Screening crystals of space group P-4m2 for a target minimum direct gap

This search covers 12 crystals of space group P-4m2, and the aim is a minimum direct gap of 0.76 eV within 0.09 eV. Candidates are calculated one by one with HSE06 in VASP 6.6.1. The crystal structures had been relaxed with PBE before these calculations.

Already known for all candidates, the mean atomic mass is listed below.

\begin{tabular}{lr}
\hline
candidate & mean atomic mass (u) \\
\hline
Ga4Sb3As & 89.89 \\
Zn2HgSn3P6 & 72.78 \\
GeSiC2 & 31.18 \\
B2SbAs & 54.58 \\
KLiPbN2 & 56.25 \\
Ga2AsP & 61.34 \\
TiGeO4 & 30.75 \\
Pb2SeS & 131.36 \\
Ba2PbP2 & 108.76 \\
HgCdSe2 & 117.74 \\
Si2GeSn & 61.88 \\
Al2PN & 24.74 \\
\hline
\end{tabular}

The choice draws on earlier results for crystals of space group P-4m2: those with a higher mean atomic mass mostly show a smaller minimum direct gap.

Starting with Ga2AsP, the calculation gives 1.70 eV. Since the result is above the target, the next candidate has a higher mean atomic mass. The choice is Ga4Sb3As (89.89 u), which gives 0.48 eV. Linear estimation from the last two results suggests a mean atomic mass of about 83.34 u. With 72.78 u, Zn2HgSn3P6 is the nearest candidate left. It yields 0.76 eV. This crystal is the one the search was looking for, found after three runs.